For CrWCN (I-4m2), which pressure gives a volume per atom of 9.70 Å³, to within 0.01 Å³? Calculations with SevenNet-0, run in SevenNet, will tell us. The runs are restricted to 0, 2, 4 and 6 GPa, and no other settings can be used.

The first run, at 6 GPa, gives 9.63 Å³. Our value is too low. It is known that pressure lowers the volume per atom, so the search continues with 2 GPa. This gives 9.76 Å³. A straight line through the last two runs reaches the target at about 3.8 GPa. The nearest available setting is 4 GPa, which gives 9.70 Å³. This is within the tolerance, so the search stops here.

The following table gathers the runs described above, listed in the order they were done.

| pressure (GPa) | volume per atom (Å³) |
|---|---|
| 6 | 9.63 |
| 2 | 9.76 |
| 4 | 9.70 |